A density of 3.95 g/cm³, within 0.30 g/cm³, is sought among 9 crystals of space group P3m1 that contain nitrogen, calculating the candidates one by one with r2SCAN in VASP 6.6.1.

For all candidates, the mean atomic mass is known in advance:

<table>
<tr><th>candidate</th><th>mean atomic mass (u)</th></tr>
<tr><td>NbCrN2</td><td>43.23</td></tr>
<tr><td>ZrTa5CN5</td><td>89.83</td></tr>
<tr><td>ScCuNF</td><td>35.38</td></tr>
<tr><td>Al3Ga3PN5</td><td>32.59</td></tr>
<tr><td>Al5InN6</td><td>27.81</td></tr>
<tr><td>AlIn3N4</td><td>53.43</td></tr>
<tr><td>Hf2NbC2N</td><td>81.32</td></tr>
<tr><td>TaNbN</td><td>95.95</td></tr>
<tr><td>YGaBN3</td><td>35.24</td></tr>
</table>

In crystals of space group P3m1 that contain nitrogen, as earlier results show, the density mostly rises with the mean atomic mass, being higher where the mean atomic mass is higher, and the choice follows this.

For NbCrN2, the first candidate, the density comes out as 6.01 g/cm³. Since the result is too high, Al5InN6 is taken next, with its lower mean atomic mass of 27.81 u. It gives 4.12 g/cm³. With this value inside the tolerance, the search is complete after two runs.